Here I determine the share of Zn replaced by Mn at which ZnCdO2 (Cm) reaches a density of 5.431 g/cm³, within 0.030 g/cm³, by calculation with PBE in VASP. I can only carry out calculations at 0, 33.3, 66.7 and 100 % and at no other setting.

My first calculation is at 0 %, and the result is 5.968 g/cm³. Starting from the extreme setting gave a value that is too high, so I move inward to 66.7 %. The result is 5.629 g/cm³. The direction was right, the step too small, so I try 100 % further on, which gives 5.450 g/cm³. That is close enough to the target of 5.431 g/cm³, and I stop.

Here is the full list of runs, kept in the order I ran them.

| share replaced (%) | density (g/cm³) |
|---|---|
| 0 | 5.968 |
| 66.7 | 5.629 |
| 100 | 5.450 |